The aim is to find which of 8 films with (010) faces has an ionisation energy of 5.470 eV, to within 0.100 eV. The ionisation energy is calculated for one candidate at a time with PBEsol in GPAW 26.7.0. Prior to these calculations, all structures had been relaxed using HSE06.

The candidates and their band gap, as obtained in earlier calculations, are tabulated below.

| candidate | crystal structure | film | band gap (eV) |
|---|---|---|---|
| TaGaO4(010) | P2/c | 16.7 Å | 3.10 |
| BaMgF4(010) | Cmc2_1 | 21.9 Å | 6.42 |
| Ba2SrS3(010) | Immm | 9.3 Å | 2.10 |
| GaHO2(010) | Pnma | 4.5 Å | 2.87 |
| Al4GaAsP4(010) | Cm | 7.8 Å | 1.29 |
| NbAlO4(010) | P2_12_12 | 9.9 Å | 2.19 |
| Sr2MgSb2(010) | Cmc2_1 | 8.8 Å | 0.84 |
| Ga2In2Te5S(010) | Cm | 4.2 Å | 1.24 |

For films with (010) faces, previous results indicate that the ionisation energy is mostly higher where the band gap is larger, and the search makes use of this.

First to be calculated is NbAlO4(010), with an ionisation energy of 6.571 eV. With the value above the target, a candidate with a smaller band gap is needed, and Ga2In2Te5S(010) (1.24 eV) gives 5.361 eV. Linear estimate from the last two results: band gap about 1.33 eV. Closest remaining candidate: Al4GaAsP4(010), at 1.29 eV. Result: 5.526 eV. The result is within tolerance of the target, which identifies this as the crystal sought.